Li2MnO2 (P-3m1): which share of O replaced by N gave the lattice parameter a we were after

The question was at which share of O replaced by N the lattice parameter a of Li2MnO2 (P-3m1) would reach 3.219 Å, within 0.002 Å, and we answered it with PET-OMat-S calculations in UPET. Only the settings 0, 8.33, 16.67 and 25 % are admissible for the calculations.

The first run, at 25 %, gave 3.186 Å.
That first run, at the outermost setting, gave a value that was too low. Nothing lay past it, so we went the other way to 8.33 %, and the result was 3.215 Å.
The direction was right, but we had not gone far enough. We continued to 0 %, which came out at 3.219 Å.
That was within the tolerance, so we stopped there.